The task is to locate the biaxial strain in its plane for which the minimum direct gap of WSe2 (single layer) equals 1.76 eV, with a tolerance of 0.02 eV. All runs use GFN1-xTB in tblite 0.8.0. Because the runs were restricted to 0, +1, +2 and +3 %, intermediate settings are not considered here.

Starting at 0 %, the calculation returns 2.04 eV. Because the opening run at the extreme end of the range already produced a value above the target, the search could move in one direction only. At +1 % the result was 1.89 eV.

From a straight line through the latest two points, the target is expected at about +1.9 %. The next run therefore uses +2 %, the closest available setting, and yields 1.75 eV. That value is acceptable, and the search is complete.